Aim: find the biaxial strain in the (0001) plane at which the in-plane stress of Nb2AsC (P6_3/mmc) reaches 4.0 GPa, within 0.4 GPa. Calculations with MACE-MPA-0 in MACE answer this. Calculations can be done at -1.5, -0.75, +0.75 and +1.5 % and at no other setting.

Run 1 is at +0.75 %. It gives 2.0 GPa. Result so far: too low. From physics, more stretching needs more tensile stress. The search therefore continues with +1.5 %, which gives 3.9 GPa. This lies within the tolerance. The search is complete after two runs.